The biaxial strain in the (100) plane is sought at which AlCuPt2 (P4/mmm) has an in-plane stress of -2.9 GPa within 0.3 GPa. Each run is a PBE calculation in CP2K 2026.2. Calculations are available only at -1, -0.5, +0.5 and +1 %.

First run: +0.5 %, with 1.4 GPa. The current value is too high. It is known that more stretching needs more tensile stress, so the search moves to -0.5 % and obtains -1.5 GPa. A straight line through the last two runs reaches the target at about -0.98 %. The nearest available setting, -1 %, gives -3.1 GPa. The result is within the tolerance, so the search stops here, after three runs.